Target: a minimum direct gap of 1.147 eV for GaBP2 (R3m), within 0.010 eV. The setting to vary is the biaxial strain in the (0001) plane. All runs use PBE+D4 in CP2K. The search is limited to -1, 0, +1 and +2 %. Runs cannot be made at any other setting.

The search starts at 0 %. The result is 1.233 eV.

The value is too high. With only one run, the right direction is unclear. The second run, at +1 %, gives 1.150 eV.

The target is met. The search ends here, after two runs.